Search over 11 crystals that contain tantalum. Target formation energy: -0.568 eV/atom within 0.080 eV/atom. Each candidate is a separate HSE06 calculation in the unnamed plane-wave code. The table lists the mean atomic mass of all candidates, known beforehand.

```
candidate  structure  mean atomic mass (u)
TaPt5           C2/m                192.73
LuScTa2O8      I-4m2                 59.15
Ta2Al3Ni    P6_3/mmc                 83.59
Hf3Ta5N8        Amm2                 97.02
ZrTa3Si2        Fmm2                115.04
Ta2WMoN4        Amm2                 87.21
Rb2KTa3O9       P3m1                 59.79
TiTa3Si2        Fmm2                107.81
TaPd5           C2/m                118.84
TaNbN2          Pbcm                 75.47
ScTaN2      P6_3/mmc                 63.48
```

Earlier results for crystals that contain tantalum show a trend. Those with a higher mean atomic mass mostly have a higher formation energy. This guides the choice of the next candidate. Starting candidate: Rb2KTa3O9, with -2.669 eV/atom. The result is below the target. ZrTa3Si2 has a higher mean atomic mass (115.04 u) and is tried next. It gives -0.695 eV/atom. The two latest results on a straight line point to a mean atomic mass near 118.59 u. Of the remaining crystals, TaPd5 is closest, with 118.84 u. It gives -0.521 eV/atom. This crystal fits. The search is complete after three runs.